Finding the strain along the line at right angles to a shortest lattice vector under uniaxial stress for a target mean nearest-neighbour distance in TaMoSe4 (single layer)

This search concerns TaMoSe4 (single layer) and its mean nearest-neighbour distance. The target is 2.5594 Å, with a tolerance of 0.0006 Å. The setting to vary is the strain along the line at right angles to a shortest lattice vector under uniaxial stress, and the runs use r2SCAN in VASP 6.6.1. The available settings are limited to -2, -1, 0, +1 and +2 %.

The search starts at 0 %. The result is 2.5574 Å.
At this point the value is too low. The relevant fact is that stretching a crystal usually moves its atoms apart. This points to +2 % as the next setting. The run gives 2.5632 Å.
By a linear estimate, the target lies at about +0.7 %. We take the nearest available setting, +1 %. The result is 2.5606 Å.
The settings 0 % and +1 % are neighbours. The target of 2.5594 Å lies between their results. Neither result is within the tolerance. The closer one comes from +1 %, with 2.5606 Å. A straight line between the two results reaches the target at about +0.6 %.